At what pressure does RbCl (rock salt) reach a width of the top valence band of 0.23 eV, to within 0.02 eV? To find out, we run PBE calculations in the unnamed plane-wave code at several settings. You can choose from -2, -1, 0, 3, 7, 15, 30, 50, 75 and 100 GPa. Other settings cannot be run.

The first run, at 0 GPa, gives 0.29 eV.
We are above the target, but one run does not give us a slope. At 30 GPa, the next run gives 1.41 eV.
Going by a straight line through the two latest results, the target should be at roughly -1.6 GPa. So we take -2 GPa, the nearest available, and obtain 0.19 eV.
The last two results, joined by a straight line, point to about -1.0 GPa. Running at the nearest available setting, -1 GPa, gives 0.23 eV.
The result falls within the tolerance, which completes the search.